We want the isotopically pure lattice thermal conductivity at 300 K of InAgO2 (R-3m) to be 17.8 W/(m K), within 0.2 W/(m K), and vary the biaxial strain in the (0001) plane to get there. The calculations use PBEsol in VASP. The calculations are limited to 0, +1.2, +2.4 and +3.6 %, and no other settings are possible.

Starting at 0 %, the value comes out as 19.0 W/(m K).
First run: extreme setting, value too high. Only the settings on one side remain, so +2.4 % comes next. Result: 16.6 W/(m K).
Drawing a straight line through the last two points puts the target near +1.2 %. We run at +1.2 %, the closest setting, and get 17.9 W/(m K).
Since this lies within the tolerance, the setting is accepted and the search ends.